Which of 10 crystals with the Heusler structure has a volume per atom of 12.605 Å³ within 0.100 Å³? Candidates calculated in turn with MACE-MPA-0 using MACE 0.3.16. Listed below: candidates and mean atomic mass (known beforehand).

| candidate | mean atomic mass (u) |
|---|---|
| CuPd2Sn | 99 |
| CoAg2Sn | 98 |
| VRuGe2 | 74 |
| Ba2NdIn | 133 |
| Ni2RuGe | 73 |
| AuPd2Sn | 132 |
| TaAgRu2 | 123 |
| AgPd2Sn | 110 |
| TiAl2Co | 40 |
| NbAlRu2 | 81 |

Previous results for crystals with the Heusler structure: higher mean atomic mass, mostly larger volume per atom. Used to order the candidates. Run 1, AuPd2Sn: volume per atom 17.407 Å³. Above target, so lower mean atomic mass next: AgPd2Sn, mean atomic mass 110 u, gives 17.265 Å³. Too high, so the search moves to a lower mean atomic mass. CoAg2Sn, with 98 u, gives 17.424 Å³. Against the heuristic: CoAg2Sn is further from the target. Mean atomic mass is not all that counts. Continuing. As the result is too high, NbAlRu2 was taken next because of its lower mean atomic mass, 81 u, and it gives 14.860 Å³. A line through the last two points gives mean atomic mass near 66 u. Ni2RuGe, at 73 u, is nearest. Result 12.582 Å³. This crystal fits. No further candidates checked.